For MgHgTe2 (I-42d), we search for the pressure that gives a minimum direct gap of 1.091 eV, with a tolerance of 0.010 eV. The calculations use r2SCAN+SOC in the unnamed plane-wave code. You can pick from 0, 1, 2 and 3 GPa, and no other settings are possible for the runs.

The first setting is 3 GPa, which gives 1.253 eV.

The first run used the setting at one end of the range, and its result was already too high. That leaves only the settings on one side, so the next run uses 1 GPa, which gives 1.097 eV. This value is close enough to the target, and we stop after two runs.